## Finding the strain along [11-20] under uniaxial stress that gives SiO2 (P6_3/mmc) a chosen transverse strain

At what strain along [11-20] under uniaxial stress does the transverse strain of SiO2 (P6_3/mmc) come to 0.546 %, within 0.050 %? Calculations with Vashishta in LAMMPS 22 Jul 2025 answer this. The available settings are limited to -2.4, -1.2, +1.2 and +2.4 %.

We start at -1.2 % and get 0.258 %.

Our current value is too low, and a crystal that is stretched in one direction usually shrinks across it. The search therefore moves to -2.4 %, which gives 0.529 %.

This is close enough to the target, and no further runs are needed.